We look for a crystal among 11 crystals that contain aluminium whose formation energy is -0.35 eV/atom, within 0.03 eV/atom. The formation energy is calculated with MS2, using GPAW 26.7.0, for one candidate after the other.

We start from the mean nearest-neighbour distance of each candidate, which earlier calculations have already provided:

| candidate | structure | mean nearest-neighbour distance (Å) |
|---|---|---|
| LiAl2 | fluorite | 2.57 |
| LiAlSn | half-Heusler | 2.77 |
| AlIn3P4 | P-43m | 2.45 |
| AlGaAg2S4 | I-4 | 2.34 |
| GaAlP2 | R3m | 2.37 |
| ScAl2GaN4 | P4mm | 2.01 |
| AlSb | wurtzite | 2.67 |
| TiAl2W | Cmmm | 2.74 |
| Al3AsP2 | P3m1 | 2.38 |
| AlGa3P4 | P-43m | 2.37 |
| ScAl2InN4 | P4mm | 2.02 |

For crystals that contain aluminium, a larger mean nearest-neighbour distance has mostly gone together with a higher formation energy in earlier results, and this helps us decide which candidate to try.

We begin with Al3AsP2. Its formation energy comes out as -0.71 eV/atom. Since the result is below the target, we look for a larger mean nearest-neighbour distance. AlSb, at 2.67 Å, gives -0.23 eV/atom. The linear estimate from the last two results is a mean nearest-neighbour distance of about 2.60 Å. The closest remaining candidate is LiAl2, with 2.57 Å, and it yields 0.21 eV/atom. For LiAl2, the value moved away from the target, contrary to the rule of thumb. This shows that the mean nearest-neighbour distance does not decide everything, and we continue. Since the result is above the target, we look for a smaller mean nearest-neighbour distance. AlIn3P4, at 2.45 Å, gives -0.37 eV/atom. That is close enough to -0.35 eV/atom, and the search among the crystals is complete.